**Selection of a crystal with a target formation energy from crystals of space group P2/m**

Calculations with PBE in CP2K 2026.2 were performed for one candidate at a time, in order to identify among 9 crystals of space group P2/m one whose formation energy is -1.314 eV/atom, within 0.090 eV/atom. The following table gives the volume per atom of the candidates, taken from earlier calculations.

| candidate | volume per atom (Å³) |
|---|---|
| In2NiAu | 20.5 |
| ZrSi3O8 | 9.2 |
| HfTi2NbN4 | 10.4 |
| Ti3Al6Ni2W | 14.8 |
| Al5Ag | 16.8 |
| ZrSi2GeO8 | 9.7 |
| TaNbMo2 | 16.9 |
| WMoSO9 | 13.4 |
| ZrVMo2 | 16.5 |

In the search, use was made of the tendency, seen in earlier results for crystals of space group P2/m, of a larger volume per atom to go mostly with a higher formation energy.

The first candidate is Ti3Al6Ni2W, whose formation energy was calculated as -0.385 eV/atom. A crystal with a smaller volume per atom was needed after this high value, and HfTi2NbN4, at 10.4 Å³, was calculated, giving -1.640 eV/atom. A crystal with a larger volume per atom was needed after this low value, and WMoSO9, at 13.4 Å³, was calculated, giving -1.274 eV/atom. The result matches the target of -1.314 eV/atom, and the search among the crystals was ended.